### Finding the thickness of a film with (110) faces that gives InAs (zinc blende) a chosen ionisation energy

For InAs (zinc blende), the task is to find the thickness of a film with (110) faces at which the ionisation energy equals 4.881 eV to within 0.003 eV. The runs below are PBE calculations done in Quantum ESPRESSO. The crystal structures were relaxed beforehand with r2SCAN, a different method from the one used for these calculations. You may choose only among 4.3, 6.5, 8.6 and 10.8 Å, since no other settings can be run.

At 4.3 Å, the first run gives a value of 5.063 eV.

The first run was made at an extreme setting, and the result was above the target. This leaves settings on one side only. We therefore try 8.6 Å next and obtain 4.874 eV.

One result at 4.3 Å and one at 8.6 Å enclose the target. The next step is 6.5 Å, between them, with a result of 4.882 eV.

With this result close enough to 4.881 eV, the search ends after three runs.